Using LDA in SIESTA, I searched for the biaxial strain in the (0001) plane at which AlInSbN (R3m) has an in-plane stress of 1.36 GPa, within 0.30 GPa. Only the settings -2, -1, +1 and +2 % are open to calculation here.

A first calculation at -1 % gives -1.29 GPa. So far the value is too low. Since more stretching needs more tensile stress, I moved to +1 %, which gives 1.27 GPa. With this result the search is finished, after two runs in total.